To find the pressure that brings the mean nearest-neighbour distance of Cs2TlNiF6 (Fm-3m) to 2.185 Å (within 0.004 Å), I ran a series of LDA calculations in VASP. The only settings I can do runs at are 0, 5, 10 and 15 GPa.

First I tried 5 GPa. That gives 2.157 Å. At this point the value is too low. Since pressure usually brings the atoms closer together, I moved to 0 GPa, which gave 2.187 Å. Since this is within the tolerance, I ended the search here. For exactly 2.185 Å, interpolation between the runs gives about 0.33 GPa.